For AgMo (Cmmm), we searched for the strain along [001] under uniaxial stress at which the maximum zone-centre phonon frequency without LO shift equals 201.28 cm⁻¹ to within 0.60 cm⁻¹, using PBE as implemented in VASP. The setting can take only the values -1, 0, +1 and +2 %, and no other values were available for the calculations.

The first run, at 0 %, gives 197.17 cm⁻¹. The value is below the target. Since one run alone cannot tell us which way to go, we tried +1 % next and obtained 192.74 cm⁻¹. A straight line through the last two runs reaches the target at about -0.9 %. The nearest available setting is -1 %, which gives 201.42 cm⁻¹. This value is close enough to the target of 201.28 cm⁻¹, and no further runs are needed.